Searching crystals of space group Imm2 for a target maximum zone-centre phonon frequency without LO shift

Goal: a maximum zone-centre phonon frequency without LO shift of 591.8 cm⁻¹ ± 20.0 cm⁻¹ among 14 crystals of space group Imm2. Candidates are calculated one by one (PET-OMAD-S, UPET). Earlier calculations give the bulk modulus of each candidate:

| candidate | bulk modulus (GPa) |
|---|---|
| GeSn2Pb2 | 37 |
| Al2Ga3SbAs4 | 60 |
| Si9Ge | 86 |
| La2AlPtGe2 | 80 |
| Al4GaIn2As7 | 62 |
| Zn5TeSe4 | 59 |
| Al2InSbAs2 | 56 |
| Si2GeSn3N8 | 209 |
| Al3SbAs2 | 61 |
| Ga3As2P | 69 |
| Al2GaSb2N | 69 |
| Zn3Hg2SeS4 | 66 |
| Al2InAs3 | 62 |
| Ta2AsP | 191 |

The choice is guided by earlier results for crystals of space group Imm2: a higher bulk modulus mostly means a higher maximum zone-centre phonon frequency without LO shift. Zn3Hg2SeS4 comes first and yields 302.5 cm⁻¹. Below the target, so a higher bulk modulus is needed: Ta2AsP, at 191 GPa, gives 382.4 cm⁻¹. Too low. Next is Si2GeSn3N8, whose bulk modulus is higher (209 GPa). Result: 849.5 cm⁻¹. Result: none found. The results so far and the search rule place the wanted bulk modulus between 191 GPa and 209 GPa, but no untried candidate lies in that range. Closest: Ta2AsP, with 382.4 cm⁻¹.